Here we search 8 crystals of space group Pmmm that contain selenium for a Debye temperature of 188 K, allowing 4 K either way. Every calculation is a PBEsol run in VASP 6.6.1, made for one candidate before moving on. The mean atomic mass of each candidate is already known and is given in the table below.

| candidate | mean atomic mass (u) |
|---|---|
| Pb4Te2SeS | 149 |
| Ge4TeSe2S | 76 |
| Pb4TeSe2S | 143 |
| Pb4Te3Se | 161 |
| Pb4SeS3 | 125 |
| Mg3CdTe2Se2 | 75 |
| Mg3PtTe2Se2 | 85 |
| Sn4TeSe2S | 99 |

Earlier results for crystals of space group Pmmm that contain selenium show that those with a higher mean atomic mass mostly have a lower Debye temperature. We use this to guide the choice.

We begin with Pb4Te2SeS, and its Debye temperature is found to be 198 K. To bring the value down, we move to Pb4Te3Se, whose mean atomic mass of 161 u is higher. Its result is 190 K. This is the crystal that meets the target of 188 K, and we stop after two runs.